# Search over pressure for a given minimum direct gap of Cs2Pb2Br3Cl3 (P-4m2)

For Cs2Pb2Br3Cl3 (P-4m2), the pressure is sought at which the minimum direct gap equals 2.028 eV within 0.030 eV. The search uses r2SCAN as implemented in the unnamed plane-wave code. It should be borne in mind that the workflow permits runs at 0, 1, 2 and 4 GPa alone.

The first run, at 0 GPa, gives 2.222 eV. Next is 2 GPa, which gives 1.884 eV. It was chosen because the first run, at an extreme of the range, gave a value above the target, so only one side of the range was left to search. On a linear estimate from the two most recent runs, the target lies near 1.1 GPa. A run at 1 GPa, the nearest available setting, gives 2.045 eV. This falls within tolerance, so the search is complete after three runs.

The runs described above are listed in the table below in the order in which they were carried out.

```
pressure (GPa)  minimum direct gap (eV)
0                                 2.222
2                                 1.884
1                                 2.045
```